This search looks for the biaxial strain in the (001) plane that brings the maximum zone-centre phonon frequency without LO shift of ZrHfO4 (Pc) to 740.0 cm⁻¹ (tolerance 1.0 cm⁻¹). Calculations use r2SCAN in the unnamed plane-wave code. The available settings are limited to -1, -0.5, 0, +0.5 and +1 %, and the answer must be sought among these.

Starting point 0 %, result 733.9 cm⁻¹. That falls short, but one run isn't enough to pick a direction. At +1 % we get 720.9 cm⁻¹.

Drawing a straight line through the last two points puts the target near -0.47 %. So next is -0.5 %: 739.7 cm⁻¹. That matches 740.0 cm⁻¹ within the tolerance. Search finished.

Below is the full list of runs described above, kept in run order.

```
strain (%)  max. phonon at Γ, no LO shift (cm⁻¹)
0                                          733.9
1                                          720.9
-0.5                                       739.7
```